## Determination of the strain along [100] under uniaxial stress at which LaYAl2O6 (I-42m) attains a specified minimum direct gap

The strain along [100] under uniaxial stress at which the minimum direct gap of LaYAl2O6 (I-42m) reaches 3.615 eV, within 0.008 eV, is sought. It is determined by calculations with WC in SIESTA 5.4.2. All crystal structures had first been relaxed with PBE before the values were calculated. Runs are limited to the following settings: -1.6, -0.8, 0, +0.8 and +1.6 %.

The search is begun at -1.6 %, where 3.487 eV is found. The first run was made at an extreme of the available settings, and the value obtained was too low. Only the settings on one side therefore remain, and 0 % is taken next. It gives 3.600 eV. The result moved toward the target without reaching it. Continuing to +0.8 % gives 3.619 eV. With this result inside the tolerance, the search is complete after three runs.